Target: a mean nearest-neighbour distance of 2.0792 Å for YSc2InO6 (R3), within 0.0010 Å. To get there, the biaxial strain in the (0001) plane is changed and each run is calculated in SIESTA with LDA. Calculations are limited to 0, +0.5, +1 and +1.5 %.

At 0 % the result is 2.0649 Å. Current value too low. As stretching a crystal usually moves its atoms apart, +1 % is the setting to try now. It gives 2.0764 Å. Right direction, too short a step. The next run at +1.5 % gives 2.0825 Å. Neighbouring settings +1 % and +1.5 % bracket 2.0792 Å, and neither result is within the tolerance. So no setting is found. +1 % comes closest with 2.0764 Å. Interpolating linearly gives about +1.23 % for the target.